We look for the share of Al replaced by In that brings the heat capacity at 300 K of AlSb (zinc blende) to 23.52 J/(K·mol of atoms). A deviation of 0.07 J/(K·mol of atoms) is allowed. The method is PET-OMAD-S, in UPET 0.3.1. The choice of setting is limited to 0, 25, 50, 75 and 100 %.

Start at 75 %. The result is 23.95 J/(K·mol of atoms).

This is too high. One run does not show which way to go. So a second run is made at 50 %. It gives 23.54 J/(K·mol of atoms).

The result is close enough to 23.52 J/(K·mol of atoms). The search ends after two runs.